Among 13 crystals of space group I-4, one with an effective hole mass of 0.200 mₑ, within 0.020 mₑ, is to be found. Candidates are calculated one at a time with r2SCAN in VASP. The candidates and their band gap, taken from earlier calculations:

```
candidate    band gap (eV)
Zn2SiSnP4            1.486
AlGaAg2Te4           1.142
MgCuAgSiSe4          1.141
Mg2SiPbP4            1.112
AlGaCu2Te4           0.964
AlGaAg2S4            2.027
Mg2GeSnP4            1.885
AlGaAg2Se4           1.278
AlInCdTe4            1.785
Si9Pb                0.664
ZnAlGaSe4            2.532
Al4SbAs2P            1.393
CdCuAgI4             1.800
```

Previous results for crystals of space group I-4 indicate that a larger band gap mostly comes with a larger effective hole mass. Candidates were chosen with this in mind.

AlGaCu2Te4 is calculated first. Its effective hole mass comes out as 0.247 mₑ.

The result is too high, so a crystal with a smaller band gap is taken next: Si9Pb, with 0.664 eV. It gives 0.209 mₑ.

With this, a crystal matching the target of 0.200 mₑ is identified. The search ends here.